Task: find the biaxial strain in the (001) plane that brings the c-axis Drude plasma energy of AlCo (CsCl type) to 4.4 eV. The result may deviate by 0.1 eV. We compute with PBEsol in ABINIT 10.8.3. The available settings are -1.6, -0.8, +0.8 and +1.6 %. No others can be used.

The first run is at +0.8 %. It gives 4.0 eV. The value lies below the target. The direction is not yet known. So we try -0.8 %, which gives 4.2 eV. From the last two runs, a straight line gives about -2.40 %. We take -1.6 %, the nearest setting. It returns 4.5 eV. The target of 4.4 eV is met within the tolerance. The search stops here.

The next table gives each run from this solution in sequence.

```
strain (%)  c-axis Drude plasma energy (eV)
0.8                                     4.0
-0.8                                    4.2
-1.6                                    4.5
```